**FeS (single layer): choice of share of S replaced by Se for a target lattice parameter a**

LDA calculations in VASP 6.6.1 are used to find the share of S replaced by Se that gives FeS (single layer) a lattice parameter a of 3.5830 Å. A result within 0.0030 Å counts as a match. Calculations can be run at 0, 25, 50, 75 and 100 % and at no other settings.

The first run, at 25 %, gives 3.5396 Å. The value lies below the target. A second point is needed. At 50 %, the result is 3.5562 Å. A straight line through the last two runs reaches the target at about 90 %. The nearest available setting is 100 %. It gives 3.5915 Å. The results at 50 % and 100 % bracket the target. 75 % lies between them and is tried next. The result is 3.5764 Å. Between 75 % and 100 % there is no further setting. The target of 3.5830 Å lies between their two results. Each misses it by more than the tolerance. The closer is 75 %, giving 3.5764 Å. A linear estimate places the target near 86 %.